The question was which biaxial strain in the (100) plane brings the minimum optical phonon frequency of Mg2AlCuSe4 (I-42m) to 63.12 cm⁻¹, give or take 0.50 cm⁻¹. I answered it with PBEsol runs in the unnamed code. Keep in mind that the settings are limited to -3, -1.5, 0, +1.5 and +3 %.

I began with a run at 0 %. It came out at 61.99 cm⁻¹.

That is too low. One run doesn't tell which way to go, so I ran a second one at -3 %. It gave 55.56 cm⁻¹.

That step made it worse. I tried +1.5 % on the opposite side. The result was 63.37 cm⁻¹.

This lies within the tolerance of the target. The search took three runs.

Between the runs, an interpolation puts exactly 63.12 cm⁻¹ near +1.23 %.